At which pressure does the density of CaOsSeO2 (P4/mmm) reach 7.138 g/cm³, within 0.070 g/cm³? Calculations with MACE-MPA-0 in MACE 0.3.16 answer this. At settings other than 0, 3, 6, 9 and 12 GPa, no runs can be done.

With 0 GPa as the starting point, the value is 6.942 g/cm³. Next is 6 GPa, chosen because pressure raises the density and the value so far is too low. It gives 7.492 g/cm³. A straight line through the last two runs reaches the target at about 2.1 GPa. The nearest available setting, 3 GPa, gives 7.297 g/cm³. Between 0 GPa and 3 GPa lies the target, 7.138 g/cm³, but neither of these neighbouring settings comes within the tolerance. 3 GPa gives the closest result, 7.297 g/cm³. Interpolating linearly between the two results gives an estimate of about 1.7 GPa.